**Search for the number of layers that gives MoTeSe (P-3m1) the wanted band gap**

At which number of layers does the band gap of MoTeSe (P-3m1) reach 0.57 eV, within 0.05 eV? This was determined with PBE+D3(BJ) calculations in VASP 6.6.1. Runs are restricted to 1, 2, 3 and 4 layers.

At 4 layers, the initial value is 0.43 eV. Here the opening run sat at a limit of the range and came out too low. The search therefore turns to the remaining side, where 3 layers gives 0.44 eV.

Since the previous step helped but fell short, 1 layer is tried next and gives 1.37 eV. A run at 2 layers, between 1 layer and 3 layers, whose results enclose the target, gives 0.58 eV. With this value inside the tolerance, the search is complete.